The question here is at which pressure the density of Co2NiGe6 (P-3m1) reaches 8.068 g/cm³, within 0.030 g/cm³. Calculations with LDA in GPAW 26.7.0 are used to answer it. Calculations are available only at the following settings: 0, 3, 6, 9 and 12 GPa.

We begin at 0 GPa and obtain 7.891 g/cm³.
With the result too low, we can rely on a simple physical fact: pressure raises the density. The setting that this suggests next is 3 GPa, and it gives 8.048 g/cm³.
This is within the tolerance, so the search ends here after two runs.